The aim is to find the number of layers at which the band gap of MoTeSe (P6_3mc) reaches 0.7 eV, within 0.1 eV. Calculations with PBE+D3(BJ) in GPAW are used to answer this. Calculations are available only at 1, 2, 3 and 4 layers, so the question can be answered only for these settings.

For the first run, at 4 layers, the value obtained is 0.0 eV. Because the opening run at the extreme end of the range already produced a value below the target, the search could move in one direction only. At 2 layers the result was 0.7 eV. Since the target of 0.7 eV is met within the tolerance, the search stops here.